For K (bcc), the aim is a mean nearest-neighbour distance of 4.02 Å, within 0.04 Å, and the pressure needed for it is sought through calculations with PET-MAD-S 1.6 in UPET. Runs could be performed at 0, 1, 2, 3 and 4 GPa and at no other settings.

To begin with, a run at 0 GPa gives 4.61 Å. Here the value was too high, and pressure usually brings the atoms closer together. The next setting chosen on that basis was 2 GPa, giving 4.12 Å. Continuing in the same direction to 3 GPa gives 4.01 Å, since the last step did not go far enough. So 3 GPa is the answer, with a value of 4.01 Å, found after three runs.